Searching among crystals that contain sodium for a prescribed effective hole mass

Among 10 crystals that contain sodium, we seek one whose effective hole mass is 0.433 mₑ within 0.030 mₑ, calculating candidates one by one with PBEsol in VASP. Previous calculations provide the band gap for all of the candidates. These values are given below.

| candidate | structure | band gap (eV) |
|---|---|---|
| NaTlCl3 | Fm-3m | 0.56 |
| Na2LuAgI6 | Fm-3m | 1.93 |
| Na5CuSb2 | R-3m | 0.44 |
| NaScO2 | I4_1/amd | 3.47 |
| Na2LiAlH6 | Fm-3m | 2.49 |
| NaLiCu2S2 | Immm | 1.53 |
| NaGaSe2 | I4/mcm | 1.55 |
| NaAuBr2 | R-3m | 0.71 |
| NaTlI2 | P4/mmm | 1.82 |
| NaLi2LaP2 | P-3m1 | 0.69 |

The choice is guided by earlier results for crystals that contain sodium, in which the effective hole mass is mostly larger where the band gap is larger.

The first candidate is NaTlI2, whose effective hole mass comes out at 0.573 mₑ. The next candidate, NaLiCu2S2, has a smaller band gap, namely 1.53 eV, since the last result was too high. Its value is 1.099 mₑ. Contrary to the rule of thumb, NaLiCu2S2 has moved away from the target, and so the band gap cannot be the only factor. We carry on with the remaining candidates. Being too high, the result points towards a smaller band gap. The choice falls on Na5CuSb2 (0.44 eV), which gives 0.420 mₑ. The result agrees with the target of 0.433 mₑ to within the tolerance, so this crystal is the one required.